## Screening crystals that contain tin by minimum direct gap

Target: minimum direct gap of 3.0 eV, tolerance 0.1 eV, among 13 crystals that contain tin. Minimum direct gap is computed per candidate, using PBEsol in VASP.

Formation energy of the candidates, from earlier calculations:

```
candidate    structure  formation energy (eV/atom)
SnSiO4              Cc                     -2.0963
BaCaSn2O6        Fm-3m                     -2.2584
Cs4HfSnCl12       R-3m                     -1.8433
BeSnSeS           P3m1                     -0.5143
Ca3Nb2SnO9       P-3m1                     -2.6221
HfSnO4          P2_1/c                     -2.6749
Ti2GeSnO8         Pmmm                     -2.4257
Sr2TiSnO6         I4/m                     -2.8101
Cs2SnPbCl6      P4/mmm                     -1.5102
Mg2GeSnO4           Cm                     -1.7905
KLaHfSnO6         P4mm                     -2.8302
ZnSnSe2           P3m1                     -0.3892
Cd4SnS6             Cc                     -0.4989
```

Earlier results on crystals that contain tin show a trend: where formation energy is higher, minimum direct gap is mostly smaller. Candidates are chosen with this in mind.

Starting point SnSiO4, result 3.2 eV.

Result too high. Next candidate Cs4HfSnCl12, formation energy -1.8433 eV/atom, higher than before. Result 3.0 eV.

3.0 eV for Cs4HfSnCl12 is within tolerance. Two runs in all.